### Finding a crystal with a wanted band gap among crystals of space group P222_1

Which of 14 crystals of space group P222_1 has a band gap of 1.803 eV, within 0.200 eV? The band gap is calculated with r2SCAN in VASP 6.6.1, one candidate at a time.

From earlier calculations, the mean nearest-neighbour distance of every candidate is already known.

| candidate | mean nearest-neighbour distance (Å) |
|---|---|
| TiSnS4 | 2.32 |
| ScInAu2S4 | 2.37 |
| AlInAg2Te4 | 2.72 |
| Mg4HfTiSe8 | 2.57 |
| CdHgAs4 | 2.54 |
| Mg4HfTiO8 | 1.97 |
| GaInAsP | 2.46 |
| Ga2AgAuS4 | 2.33 |
| Mg4HfTiS8 | 2.44 |
| Sc2CuAgS4 | 2.40 |
| AlGa2InSb4 | 2.84 |
| HfSi2GeO8 | 1.81 |
| CdHgSeS | 2.59 |
| AuPdSn4Bi4 | 2.86 |

For crystals of space group P222_1, earlier results show that the band gap is mostly smaller when the mean nearest-neighbour distance is larger, so the next candidate is chosen with that in mind.

1. The search starts with HfSi2GeO8, which gives 4.362 eV.
2. That lies above the target. Choosing a larger mean nearest-neighbour distance leads to Ga2AgAuS4, at 2.33 Å, which gives 1.192 eV.
3. A linear estimate puts the target near a mean nearest-neighbour distance of 2.23 Å, so TiSnS4, the nearest remaining at 2.32 Å, comes next. The result is 1.855 eV.

This crystal is the one that was looked for, so the search ends here.